Finding the biaxial strain in the (11-20) plane at which In5SbP4 (R3m) reaches a chosen density

Using VASP 6.6.1 with PBEsol, several runs were made to find the biaxial strain in the (11-20) plane at which In5SbP4 (R3m) has a density of 4.888 g/cm³, allowing a difference of 0.010 g/cm³. It should be kept in mind that runs are possible only at -2, -1, 0, +1 and +2 %.

The value at 0 %, the first setting tried, is 5.018 g/cm³. At this stage the value is too high. Since stretching a crystal usually lowers its density, the search moved to +2 %, and the calculation there gave 4.894 g/cm³. The result is within the tolerance, so the search is complete after two runs.